Searching crystals that contain arsenic for a target effective electron mass

Which of 14 crystals that contain arsenic has an effective electron mass of 0.777 mₑ, within 0.020 mₑ? You calculate the effective electron mass for one candidate at a time with PBE+D3(BJ) in VASP. Previous calculations supply the band gap of all candidates, listed below.

| candidate | structure | band gap (eV) |
|---|---|---|
| Zn2AsI | R3m | 0.4 |
| AlGa2B3As3N3 | P-62m | 0.5 |
| As2SeS2 | Cm | 0.7 |
| LaVAs2Cl2 | Pm | 0.4 |
| Sb2AsPO8 | Pm | 3.0 |
| Nb2PbAs2O9 | I4/mmm | 1.3 |
| Al2AsPSe4S4 | P2 | 1.3 |
| ZnCdAs2S6 | C2 | 1.6 |
| LiAsI4 | C2/m | 1.4 |
| Ca4AsI5 | I4/mmm | 1.9 |
| AlGa2BAs4 | Pm | 0.5 |
| As2Se2S | Cm | 0.7 |
| Al2SbAs | Pmc2_1 | 0.9 |
| Al2SbAs | P3m1 | 0.3 |

For crystals that contain arsenic, previous calculations show that band gap and effective electron mass mostly rise together. A larger band gap thus points to a larger effective electron mass, and we choose accordingly.

The search begins with Zn2AsI. The calculation yields an effective electron mass of 0.089 mₑ. That is too low, so the next candidate has a larger band gap: Ca4AsI5, with 1.9 eV. It gives 0.425 mₑ. Too low, so you choose Sb2AsPO8, whose band gap is larger at 3.0 eV. The calculation gives 0.776 mₑ. The value is close enough to 0.777 mₑ, so this crystal is the answer.